**A search of crystals that contain germanium for a given mean nearest-neighbour distance**

The target is a mean nearest-neighbour distance of 2.480 Å, within 0.030 Å. The candidates are 10 crystals that contain germanium. They are calculated one after the other with r2SCAN in the unnamed code. The table lists the mean atomic mass of each candidate, which is already known:

| candidate | structure | mean atomic mass (u) |
|---|---|---|
| TiGe | Cmcm | 60.2 |
| Cs4HfGeCl12 | R-3m | 67.1 |
| SiGe5N8 | R-3m | 35.9 |
| Si3Ge | R3m | 39.2 |
| ZnGeSb2 | I-42d | 95.4 |
| Ni7PtSiGe7 | Cm | 71.4 |
| Hf2GeSnO8 | I-4m2 | 56.4 |
| PdGeAs | half-Heusler | 84.7 |
| ZnGeO2 | P3m1 | 42.5 |
| SiGeSn | Cm | 73.1 |

Among crystals that contain germanium, those with a higher mean atomic mass mostly have a larger mean nearest-neighbour distance. We use this trend to choose the next candidate.

Ni7PtSiGe7 is calculated first and gives 2.334 Å.

The result is below the target, so we pick a crystal with a higher mean atomic mass. This is PdGeAs, with 84.7 u. It yields 2.627 Å.

A straight line through the last two results puts the target at a mean atomic mass of about 78.0 u. Of the remaining candidates, SiGeSn comes nearest, at 73.1 u. It gives 2.471 Å.

This crystal is the one we were looking for. The search ends after three runs.